## Biaxial strain in the (001) plane as a control parameter for the mean nearest-neighbour distance of Cs3Rb3Br2O2 (Fmmm)

At which biaxial strain in the (001) plane does the mean nearest-neighbour distance of Cs3Rb3Br2O2 (Fmmm) reach 3.139 Å, within 0.004 Å? This section answers the question with SevenNet-l3i5 calculations in SevenNet 0.13.0. Calculations are available only at -1.5, 0, +1.5 and +3 %.

The first run, at +1.5 %, gives 3.118 Å.

It is known that stretching a crystal usually moves its atoms apart. Given a result that is too low, the search continued with +3 %, which gave 3.141 Å. The value falls within the tolerance, which ends the search after two runs.